### Which of the crystals that contain tin has the required volume per atom

Which of 10 crystals that contain tin has a volume per atom of 21.78 Å³, within 0.90 Å³? We calculated the volume per atom for one candidate at a time with PBE in VASP 6.6.1. Each candidate's mean atomic mass, already known, is given below.

```
candidate	structure	mean atomic mass (u)
SnTe	I4mm	123
Si3Sn2	P-4m2	64
Mg4Sn	Im-3m	43
Ge2Sn	R-3m	88
Cd2Sn	R-3m	115
SnAs	rock salt	97
CsSnI3	cubic perovskite	126
Sn2Te3Se	P-6m2	117
ZrSnTe3	cubic perovskite	119
SnSe	I4/mcm	99
```

For crystals that contain tin, earlier results show that a higher mean atomic mass mostly goes with a larger volume per atom. The choice of candidate follows this.

1. First up is Sn2Te3Se: its volume per atom comes out at 28.98 Å³.
2. Too high. A lower mean atomic mass should help, so SnAs (97 u) comes next, giving 24.46 Å³.
3. A straight line through the last two results puts the target at a mean atomic mass of about 85 u. Of those left, Ge2Sn comes nearest (88 u), and it gives 22.34 Å³.

This meets the target of 21.78 Å³, so it is the crystal in question.